Adjusting share of Be replaced by Zn to reach a target Young's modulus for BeCu (CsCl type)

PET-OMAD-S calculations in UPET 0.3.1 are used to find the share of Be replaced by Zn at which BeCu (CsCl type) has a Young's modulus of 92 GPa, to within 4 GPa. The available settings are 0, 33.3, 66.7 and 100 %, and no runs can be made at other values.

At 0 % the calculation gives 175 GPa. The first run used a setting at one end of the available range, and its value came out too high. Only settings on one side remain, so the next run uses 66.7 %. It gives 95 GPa. This meets the target within the tolerance, and no further runs are needed.